## Selecting a crystal with a target minimum direct gap from crystals that contain hafnium

Among 10 crystals that contain hafnium, the aim was to find one with a minimum direct gap of 3.7 eV within 0.1 eV. The minimum direct gap was calculated for one candidate at a time with GLLB-SC in GPAW. Before the properties were calculated, each structure had been relaxed at the PBE level.

Known values of the mean atomic mass for all candidates were as follows.

```
candidate,mean atomic mass (u)
Hf3SnO8 (P4/mmm),65.2
ZrHfTi2O8 (Pm),41.1
HfTiPb2S6 (Pmm2),83.3
ZrHfPb2O6 (P4/mmm),78.0
Zr2HfSiO8 (I-4),43.1
HfTiO4 (Pc),48.4
Zr3HfO8 (P1),48.3
Ba2HfTiO6 (P4mm),59.7
HfGePb2N4 (Cm),90.2
HfSnO4 (P2_1/c),60.2
```

Earlier results for crystals that contain hafnium had shown a tendency for those with a higher mean atomic mass to have a smaller minimum direct gap, and the search made use of this.

The search began with ZrHfTi2O8, which gave 6.0 eV.

The next candidate, Hf3SnO8, was chosen for its higher mean atomic mass of 65.2 u, because the previous value was too high. It gave 3.7 eV.

This value agreed with the target of 3.7 eV within the tolerance, and the crystal was taken as the one sought.